## Which biaxial strain in the (0001) plane gives AlGa2InS6 (R3) the wanted band gap

For AlGa2InS6 (R3), we vary the biaxial strain in the (0001) plane and calculate the band gap with PBEsol in GPAW until it meets 0.74 eV, within 0.03 eV. Our setup supports runs at -1.2, 0, +1.2 and +2.4 % only.

A first run at 0 % returns 0.91 eV.
Too high, and with only one run the right direction is unclear, so we probe +2.4 %, which returns 0.68 eV.
Between 0 % and +2.4 % the result crosses the target, so we run at +1.2 % and get 0.81 eV.
Both neighbouring settings, +1.2 % and +2.4 %, miss the tolerance, although their results lie on either side of the target of 0.74 eV. Of the two, +2.4 % is closer, with 0.68 eV. A linear estimate puts the target at about +1.8 %.